We now ask at which biaxial strain in the (001) plane the density of Si2GeSn (Pmm2) reaches 4.162 g/cm³, to within 0.007 g/cm³, and we answer this with calculations using r2SCAN in VASP 6.6.1. The calculations, however, can be carried out only at 0, +1, +2 and +3 %, so any answer has to come from among these settings.

Starting at 0 %, we obtain 4.260 g/cm³.

So far the result is too high. Physics tells us that stretching a crystal usually lowers its density, and following that hint we move to +2 %, where the value comes out at 4.160 g/cm³. The result therefore lies close enough to the target of 4.162 g/cm³, and we stop after two runs.